# Tuning the transverse strain of TaNb3CN3 (Pmm2) by varying the strain along [001] under uniaxial stress

Runs with PBEsol in VASP were used to locate the strain along [001] under uniaxial stress at which the transverse strain of TaNb3CN3 (Pmm2) equals 0.11 % to within 0.02 %. Calculations can only be done at -1, -0.5, +0.5 and +1 %.

At +1 %, the first calculation gives -0.24 %. So far the value is too low. The next setting follows from the fact that a crystal that is stretched in one direction usually shrinks across it, which points to -0.5 %. Its result is 0.12 %. This is close enough to 0.11 %, and the search ends after two runs.